The search here runs through 10 crystals of space group I4_1/a, looking for a bulk modulus of 244 GPa within 5 GPa. Each candidate is calculated in turn with PBEsol, using VASP 6.6.1. As a starting point, here is the formation energy of each candidate from earlier calculations.

| candidate | formation energy (eV/atom) |
|---|---|
| Li4AsH | -0.53 |
| BiVO4 | -2.05 |
| CaWO4 | -2.70 |
| BaWO4 | -2.70 |
| TlTcO4 | -1.43 |
| ZrSiO4 | -3.21 |
| SrWO4 | -2.71 |
| NaReO4 | -1.78 |
| RbTcO4 | -1.81 |
| SrMoO4 | -2.64 |

A useful pattern holds for crystals of space group I4_1/a in earlier results: a higher formation energy mostly comes with a lower bulk modulus.

The first candidate is RbTcO4, and its bulk modulus comes out as 20 GPa.

Since the value is below the target, SrWO4 follows, its formation energy of -2.71 eV/atom being lower. It returns 72 GPa.

To bring the value up, a crystal with a lower formation energy is chosen: ZrSiO4, at -3.21 eV/atom. It gives 244 GPa.

This is the crystal the search was looking for, found after three runs.